**Search over biaxial strain in the (001) plane for a target volume per atom in FeNi3 (Pmmn)**

The question was at which biaxial strain in the (001) plane the volume per atom of FeNi3 (Pmmn) reaches 10.53 Å³, within 0.02 Å³. We answered it with EAM calculations in LAMMPS. The possible settings were 0, +1, +2 and +3 %, and runs were restricted to these.

At +1 %, the first calculation gave 10.69 Å³.

Because stretching a crystal usually gives it more volume and the last result was too high, the next setting followed directly: 0 %. Its run gave 10.54 Å³. This was close enough to 10.53 Å³, which ended the search after two runs.